Setting the density of Ta2N (P-31m) by variation of strain along [1-100] under uniaxial stress

The question addressed was at what strain along [1-100] under uniaxial stress the density of Ta2N (P-31m) would be 15.821 g/cm³, with a tolerance of 0.020 g/cm³. It was answered by a series of r2SCAN+SOC calculations in the unnamed code. Runs were possible only at the following settings: -2.4, -1.2, 0, +1.2 and +2.4 %.

The initial setting was 0 %, for which 15.685 g/cm³ was obtained.

The current value was too low, and because stretching a crystal usually lowers its density, the search turned to the side this implied. At −1.2 % the result was 15.761 g/cm³.

A straight line through the last two results reached the target at about −2.1 %. The nearest available setting was −2.4 %, which gave 15.835 g/cm³.

This value satisfied the tolerance set for the target, and the search finished after three runs in total.

The following table records every run in the sequence in which it was carried out.

| strain (%) | density (g/cm³) |
|---|---|
| 0 | 15.685 |
| −1.2 | 15.761 |
| −2.4 | 15.835 |